## The c-axis lattice thermal conductivity at 300 K of C (diamond) as a function of biaxial strain in the (001) plane

We searched for the biaxial strain in the (001) plane that brought the c-axis lattice thermal conductivity at 300 K of C (diamond) to 1991.62 W/(m K), to within 40.00 W/(m K), using PBEsol calculations in VASP. Only a fixed set of settings was available for the simulations: -2, -1, +1 and +2 %.

Starting at -2 %, the calculation returned 2801.26 W/(m K). An extreme setting opened the search and produced a value above the target. The next step therefore went the only way left, to +1 %, where the result was 2181.06 W/(m K). The last two runs, joined by a straight line, pointed to roughly +1.9 %. At +2 %, the closest setting on offer, the result was 1983.77 W/(m K). That settled it. The result lay within the tolerance, and three runs had been enough.